**Screening crystals of space group P-43m that contain tellurium by shear modulus**

The search covers 9 crystals of space group P-43m that contain tellurium and seeks a shear modulus of 7 GPa, within 1 GPa. Each step is one PET-OMat-S calculation in UPET. Known volumes per atom of the candidates, from earlier calculations:

<table>
<tr><th>candidate</th><th>volume per atom (Å³)</th></tr>
<tr><td>Mg3Ag2Te4</td><td>31.7</td></tr>
<tr><td>Na2Cd3Te4</td><td>35.6</td></tr>
<tr><td>Hg4TeSe3</td><td>32.3</td></tr>
<tr><td>MgBe3Te4</td><td>25.6</td></tr>
<tr><td>Hg4Te3Se</td><td>35.4</td></tr>
<tr><td>MnCd3Te4</td><td>35.0</td></tr>
<tr><td>Zn4TeSe3</td><td>25.1</td></tr>
<tr><td>Hg4TeS3</td><td>29.4</td></tr>
<tr><td>Cd4TeSe3</td><td>31.5</td></tr>
</table>

Earlier results for crystals of space group P-43m that contain tellurium show that those with a larger volume per atom mostly have a lower shear modulus. This guides the choice.

Starting with Zn4TeSe3, the calculation gives 26 GPa.

The result is above the target. A larger volume per atom is needed, so Na2Cd3Te4 (35.6 Å³) comes next and gives 6 GPa.

That is the crystal we were looking for, found after two runs.